Question: at which biaxial strain in the (001) plane does the minimum direct gap of ZnGa2Se4 (I-4) reach 2.215 eV, within 0.009 eV? Answered by calculations with GLLB-SC in GPAW. All structures had been relaxed with PBE prior to the calculations. Runs can be set up at 0, +1, +2 and +3 %. Intermediate settings are not possible.

Initial setting 0 %. Result: 2.402 eV.

The starting setting was the end of the available range, and its value was too high. The search can move in one direction only. Next: +1 %, giving 2.387 eV.

The step was in the right direction but fell short. At +2 % the result is 2.304 eV.

A linear estimate gives about +3.1 %. Run at +3 %, nearest possible: 2.215 eV.

That meets the target 2.215 eV within tolerance. Search stopped after four runs.